**Which of the crystals that contain nickel reaches a target volume per atom**

Among 12 crystals that contain nickel, we look for a crystal whose volume per atom equals 8.4 Å³ within 0.2 Å³. Each candidate is calculated in turn with r2SCAN in VASP.

The table below lists the mean atomic mass of each candidate, which is known beforehand.

| candidate | structure | mean atomic mass (u) |
|---|---|---|
| CoNi2B3 | C2/m | 34.8 |
| NiPtRu2 | P4mm | 114.0 |
| Ni3Sn | I4/mmm | 73.7 |
| Ni2B | I4/mcm | 42.7 |
| Ni2Cu5 | C2/m | 62.2 |
| CoNiPt2Ge4 | Pm | 99.8 |
| Ni3C | Pnma | 47.0 |
| ScNi4Pt | Cmmm | 79.1 |
| MnNi2Sn | Heusler | 72.8 |
| ZnNiSn2 | P-3m1 | 90.4 |
| NiMo | P4/mmm | 77.3 |
| NiPt2RuSi4 | Pm | 82.8 |

For crystals that contain nickel, earlier results link a higher mean atomic mass to a larger volume per atom in most cases, which directs the search. We start with Ni3C, whose volume per atom comes out at 9.1 Å³. Since the result is too high, the next candidate has a lower mean atomic mass. For Ni2B (42.7 u), we obtain 8.5 Å³. With this result, the search finds the crystal that matches the target of 8.4 Å³.